Here we have 12 crystals of three elements, and we want the one whose maximum zone-centre phonon frequency without LO shift is 300.8 cm⁻¹, within 30.0 cm⁻¹. We'll compute maximum zone-centre phonon frequency without LO shift candidate by candidate with SevenNet-0 in SevenNet. Here's the mean atomic mass of each candidate, which we already know:

\begin{tabular}{lrr}
\hline
candidate & structure & mean atomic mass (u) \\
\hline
Cd3PbSe4 & R3m & 107.5 \\
Ni2IrSi6 & P-3m1 & 53.1 \\
GaCuO2 & R3m & 41.3 \\
Ti2CO6 & C222 & 22.6 \\
In3As2P & Imm2 & 87.5 \\
NbW2Si6 & Fmmm & 69.9 \\
ZrTiNi2 & Heusler & 64.1 \\
Mg4ZnO5 & R-3m & 24.3 \\
TiSnS4 & Imma & 49.1 \\
HfGeO4 & P-6m2 & 52.5 \\
Si4Ge5Sn & I-4m2 & 59.4 \\
Rb3CuO2 & R-3c & 58.7 \\
\hline
\end{tabular}

For crystals of three elements, a higher mean atomic mass has mostly gone with a lower maximum zone-centre phonon frequency without LO shift in earlier results, so that's a useful guide here.

Our first calculation is for Ni2IrSi6, and it gives 352.7 cm⁻¹. The value being too high, the search turns to Si4Ge5Sn, which has a higher mean atomic mass (59.4 u). Its calculated value is 337.9 cm⁻¹. The linear estimate from the last two results says mean atomic mass should be about 75.2 u. We take NbW2Si6, with 69.9 u, the closest left, and get 339.7 cm⁻¹. So NbW2Si6 took us further from the target, even though mean atomic mass said otherwise. Mean atomic mass is only a rough guide, and the search continues. Since the result is above the target, we pick In3As2P with its higher mean atomic mass of 87.5 u. That gives 287.4 cm⁻¹. That's within the tolerance of the target, so we have found our crystal.